The task is to find which of 9 crystals of space group Amm2 that contain chlorine has a maximum zone-centre phonon frequency without LO shift of 387.9 cm⁻¹, within 10.0 cm⁻¹. The maximum zone-centre phonon frequency without LO shift is calculated for one candidate at a time with PET-OMAD-S in UPET 0.3.1.

The mean atomic mass of each candidate is already known and is listed below.

| candidate | mean atomic mass (u) |
|---|---|
| NaAgCl2 | 50.44 |
| NaAuCl2 | 72.72 |
| Sr2Zr2P3Cl3 | 55.70 |
| NaLiCl2 | 25.21 |
| Cs2HgGeCl6 | 75.17 |
| NaCuCl2 | 39.36 |
| CdSnSbCl | 97.08 |
| GeSnSbCl | 87.14 |
| K5PS4Cl2 | 35.47 |

For crystals of space group Amm2 that contain chlorine, earlier results indicate that the maximum zone-centre phonon frequency without LO shift is mostly lower where the mean atomic mass is higher. This trend is used to select the next candidate.

Starting with NaCuCl2, the calculated maximum zone-centre phonon frequency without LO shift is 259.3 cm⁻¹.

With the value too low, the next choice is NaLiCl2, whose mean atomic mass of 25.21 u is lower. The calculation gives 384.1 cm⁻¹.

This meets the target within the tolerance, and the crystal sought is thus identified.